Finding the strain along [001] under uniaxial stress that gives Al2Ga2AsP3 (Cm) a target minimum direct gap

The question addressed here is what strain along [001] under uniaxial stress gives Al2Ga2AsP3 (Cm) a minimum direct gap of 2.15 eV, to within 0.01 eV. Each step is a calculation with TASK, carried out in GPAW 26.7.0. Geometry relaxation was done separately with PBE, and the resulting structures were used as they stood. The available settings are limited to 0, +0.5, +1 and +1.5 %.

At 0 %, the starting point, the result is 2.24 eV.

The first run used a setting at one end of the available range, and its value was too high. Only settings on one side therefore remain, and the next is +1 %, which gives 2.15 eV. That lies close enough to 2.15 eV, and the search stops after two runs.